The biaxial strain in the (001) plane that gives GeSn3O8 (C2/m) a chosen volume per atom

The aim is to find the biaxial strain in the (001) plane at which the volume per atom of GeSn3O8 (C2/m) reaches 11.573 Å³, within 0.030 Å³. Calculations with PET-OMat-S in UPET answer this. Runs were possible only at the settings -3, -1.5, 0, +1.5 and +3 %.

A first calculation at 0 % returns 11.872 Å³.

The result so far is too high. It is known that stretching a crystal usually gives it more volume. The next run therefore uses -1.5 %. It gives 11.715 Å³.

By a linear estimate, the target lies at roughly -2.9 %. The run is made at -3 %, the nearest available setting. It returns 11.560 Å³.

This is close enough to the target value of 11.573 Å³. The search therefore ends.

The following table repeats each run from the text above in sequence.

```
strain (%)  volume per atom (Å³)
0                         11.872
-1.5                      11.715
-3                        11.560
```